We look among 11 crystals of four elements for one with a maximum zone-centre phonon frequency without LO shift of 713 cm⁻¹, within 20 cm⁻¹. The maximum zone-centre phonon frequency without LO shift is calculated for one candidate at a time, with PBEsol in VASP.

Known values of bulk modulus from earlier calculations:

```
candidate,bulk modulus (GPa)
GaHgSbS (R3m),52.8
Cu2HgGeTe4 (I-42m),53.7
Ba2BiAsO6 (Fm-3m),139.8
MgCdHgTe3 (P3m1),39.8
Al2GaSb2As (I-4m2),58.4
HfTiPb2O6 (Fm-3m),185.7
AlCd2AgSe4 (I-42m),56.6
Mg2ZnCdS4 (R-3m),84.3
YAlIn2N4 (Cmmm),188.3
Cd3HgTe2Se2 (P3m1),46.0
TiNbNO3 (P2_1),228.7
```

Earlier results for crystals of four elements show that a higher bulk modulus mostly goes with a higher maximum zone-centre phonon frequency without LO shift. This guides the choice. We start with Mg2ZnCdS4. It gives 373 cm⁻¹. Below the target, the search moves to a higher bulk modulus and takes YAlIn2N4 (188.3 GPa). This gives 597 cm⁻¹. By a straight line through the last two points, the target lies near a bulk modulus of 242.2 GPa. We take TiNbNO3, with 228.7 GPa, and obtain 795 cm⁻¹. We report a negative result. Based on the data and the selection rule, the sought crystal should have a bulk modulus from 188.3 GPa to 228.7 GPa. The remaining candidates all lie outside this interval. TiNbNO3 came closest, with 795 cm⁻¹.